At what biaxial strain in the (0001) plane does the minimum direct gap of LuAlO3 (R3m) come to 3.853 eV, within 0.009 eV? To find out, calculations were run with PBE in CP2K. Calculations are available only at the settings -3, -2, -1 and 0 %.

The first run, at 0 %, gives 3.670 eV. The result of the first run, made at an end of the range, is too low. Only settings on one side are left, and -1 % comes next, giving 3.725 eV. The last two results, joined by a straight line, point to about -3.3 %. Since the nearest available setting is -3 %, the next run is made there. It gives 3.852 eV. That result is within the tolerance, and the search is complete after three runs.